At what strain along [111] under uniaxial stress does the mean nearest-neighbour distance of CdS (zinc blende) come to 2.5280 Å, within 0.0006 Å? This is settled by calculations with PBEsol in Quantum ESPRESSO 7.5. Calculations are available only at -1.5, -0.75, 0, +0.75 and +1.5 %.

The search starts at +1.5 %, which gives 2.5301 Å. It is known that stretching a crystal usually moves its atoms apart. As the current value is too high, the next run uses +0.75 % and gives 2.5281 Å. This is close enough to the target, and two runs suffice.